**Which of the crystals of space group Imm2 has the wanted band gap**

This search looks among 9 crystals of space group Imm2 for a band gap of 1.69 eV, within 0.07 eV, calculating one candidate at a time with PBE in GPAW 26.7.0 with local orbitals. Structures used here come from an earlier relaxation with r2SCAN. The table lists the mean atomic mass of each candidate, which is already known.

| candidate | mean atomic mass (u) |
|---|---|
| SnPb2Te2Se | 144.5 |
| Mg4ZnSe2S3 | 41.7 |
| SiGe3 | 61.5 |
| AlIn2SbAs2 | 88.0 |
| AlIn4Sb5 | 109.5 |
| GaIn4Sb5 | 113.8 |
| Ga3Sb2As | 87.9 |
| Si7Ge3 | 41.4 |
| GaB2As3 | 52.7 |

Among crystals of space group Imm2, a higher mean atomic mass has mostly gone with a smaller band gap in earlier results. The search uses this as a guide. First, Mg4ZnSe2S3 is calculated, giving 2.45 eV. Since the result is too high, SiGe3 is chosen for its higher mean atomic mass (61.5 u). It gives 0.21 eV. The last two results, joined by a straight line, suggest a mean atomic mass near 48.4 u. Next is GaB2As3 (52.7 u), the closest remaining, with 0.60 eV. The search ends without a match. Based on the results so far and the rule guiding the search, the wanted crystal should have a mean atomic mass between 41.7 u and 52.7 u, but none of the untried candidates falls in that range. The closest result was that of Mg4ZnSe2S3, at 2.45 eV.